## Screening of crystals that contain nitrogen for a chosen band gap

Using VASP with HSE06, band gap is calculated candidate by candidate to find which of 11 crystals that contain nitrogen reaches 3.008 eV within 0.100 eV. Crystal structures were relaxed beforehand with PBE. The mean atomic mass of each candidate is already known and listed below.

| candidate | structure | mean atomic mass (u) |
|---|---|---|
| ZnSnN2 | P3m1 | 53 |
| ScAlGaN3 | Imm2 | 31 |
| YGa2N3 | P-3m1 | 45 |
| AlIn2N3 | P3m1 | 50 |
| Si4SN4O | Cm | 22 |
| AlInAsN | P3m1 | 58 |
| GaInAsN | R3m | 68 |
| InAlN2 | R-3m | 42 |
| Y3AlN4 | R-3m | 44 |
| Ga2InB3N6 | P3m1 | 31 |
| In5BN6 | Cm | 56 |

Guided by earlier results for crystals that contain nitrogen, in which a higher mean atomic mass mostly accompanies a smaller band gap, the search picks candidates accordingly.

We begin with In5BN6, obtaining 0.732 eV. A lower mean atomic mass is needed, and InAlN2 (42 u) is calculated next, returning 2.815 eV. Next is ScAlGaN3, whose mean atomic mass of 31 u is lower. Its result is 2.945 eV. This crystal is the one sought, and the search ends after three runs.